Screening crystals of four elements by minimum direct gap

We look for the crystal among 11 crystals of four elements whose minimum direct gap is 2.36 eV, within 0.10 eV, and calculate the minimum direct gap of one candidate at a time with PBEsol in GPAW with local orbitals. The structures we use had previously been relaxed with a different method, r2SCAN. We already know the mean atomic mass of every candidate and list it below.

```
candidate   structure  mean atomic mass (u)
Ga2InAsP2       I-4m2                 65.19
ZnCd2Te2Se       Imm2                104.06
Hf2SiSnO8        Imm2                 52.65
Zr2SiSnO8        Imm2                 38.10
Si2SnCO8           C2                 26.24
Ti2SiSnO8        Imm2                 30.88
ScAg2BiS4        P2/m                 74.74
YScTa2O8           P2                 51.98
HfTiGe2O8        C2/m                 41.63
GeSn2Te2Se       P3m1                107.37
Si2GeSnO8          C2                 31.29
```

Among crystals of four elements, a higher mean atomic mass mostly goes with a smaller minimum direct gap, as earlier results show. The search uses this to pick candidates.

For the first candidate, ScAg2BiS4, the calculation gives 1.33 eV. That is too low, so the next candidate has a lower mean atomic mass: YScTa2O8, at 51.98 u. It gives 4.01 eV. A straight line through the last two results puts the target at a mean atomic mass of about 65.99 u. Of the candidates left, Ga2InAsP2 comes nearest with 65.19 u, and it gives 0.72 eV. A linear estimate calls for a mean atomic mass of about 58.61 u. The nearest candidate still untried is Hf2SiSnO8, at 52.65 u, and its result is 2.36 eV. The search therefore ends with this crystal, after four runs.